### Searching among crystals that contain gallium for a given refractive index

Which of 10 crystals that contain gallium has a refractive index of 1.924, within 0.030? The refractive index is calculated with HLE16 in VASP 6.6.1, one candidate at a time. Relaxation of the structures was done separately, with r2SCAN.

The band gap of the candidates, taken from earlier calculations, is listed below.

| candidate | structure | band gap (eV) |
|---|---|---|
| ScAl2Ga3N6 | P-4m2 | 3.11 |
| Ga2O3 | R-3c | 3.64 |
| AlGaCu2Te2Se2 | C2 | 1.37 |
| LiGaSeS | I2_12_12_1 | 3.38 |
| Al2Ga3InN6 | P-4m2 | 2.21 |
| Mg2GaAuS4 | I-42m | 2.65 |
| YAl2Ga3N6 | P-4m2 | 2.54 |
| GaIn3O6 | R3 | 2.37 |
| GaP | zinc blende | 2.33 |
| Mg2GaAgS4 | I-42m | 3.47 |

For crystals that contain gallium, earlier results link a larger band gap to lower values of refractive index in most cases, which guides the choice of candidate. The first result, for AlGaCu2Te2Se2, is 2.663. The value is too high, so ScAl2Ga3N6 is tried next for its larger band gap of 3.11 eV. It gives 2.227. This is more than the target, which points toward a larger band gap. Ga2O3, with 3.64 eV, gives 1.915. The search therefore ends here with the crystal sought.